Our question concerns Si2Ge2SnC (Imm2): what biaxial strain in the (010) plane brings its strain normal to the plane to 0.565 %, give or take 0.100 %? To find out, we run PBE calculations in VASP 6.6.1. For this task, the runs have been set up at -2.4, -1.2, +1.2 and +2.4 % and at no other settings.

As a starting point we take -2.4 %, and the result is 1.200 %.
Since the value is too high and a crystal that is stretched in a plane usually gets thinner across it, there is no need to test settings on the other side. The next run, at +1.2 %, produces -0.498 %.
A straight line through the last two runs reaches the target at about -1.1 %. The nearest available setting is -1.2 %, and it gives 0.564 %.
Since the value now falls within the tolerance, no further runs are needed, and the search finishes after three runs.